Sought here is the share of B replaced by Al at which BN (zinc blende) attains a mean nearest-neighbour distance of 1.650 Å, within 0.020 Å, as calculated with PBE in Quantum ESPRESSO. Runs are restricted to 0, 25, 50, 75 and 100 %, and no intermediate settings can be computed.

A first run at 75 % results in 1.746 Å.
One run leaves the direction open, and the value is too high. The second run, at 100 %, gives 1.906 Å.
A straight line through the last two runs reaches the target at about 60 %. The nearest available setting is 50 %, which gives 1.702 Å.
Still short of the target after a step in the right direction, the search moves on to 0 %, which gives 1.568 Å.
From a linear estimate through the last two runs, the target lies at about 31 %. The closest setting, 25 %, gives 1.645 Å.
That is close enough to 1.650 Å, so the search stops after five runs.